The aim is to find the pressure at which NbAlO4 (P-4m2) has a mean nearest-neighbour distance of 1.9019 Å, to within 0.0006 Å. Calculations were carried out with PBE in VASP. The available settings are limited to 0, 2, 4, 6 and 8 GPa.

At 0 GPa, the initial calculation yields 1.9091 Å.

The result up to this point is too high. Given that pressure usually brings the atoms closer together, the setting 2 GPa is taken next, and it gives 1.9062 Å.

Moving in the same direction, the search continues at 4 GPa, as the previous step fell short. The result is 1.9035 Å.

Fitting a straight line to the two most recent points suggests about 5.2 GPa. The closest setting that can be used is 6 GPa, where the result is 1.9007 Å.

Neither 4 GPa nor 6 GPa, the two neighbouring settings whose results enclose 1.9019 Å, comes within the tolerance. The nearer result belongs to 6 GPa and amounts to 1.9007 Å. A linear estimate between the two points gives about 5.1 GPa for the target.

The table below lists each run described above, in the sequence in which it was performed.

\begin{tabular}{lr}
\hline
pressure (GPa) & mean nearest-neighbour distance (Å) \\
\hline
0 & 1.9091 \\
2 & 1.9062 \\
4 & 1.9035 \\
6 & 1.9007 \\
\hline
\end{tabular}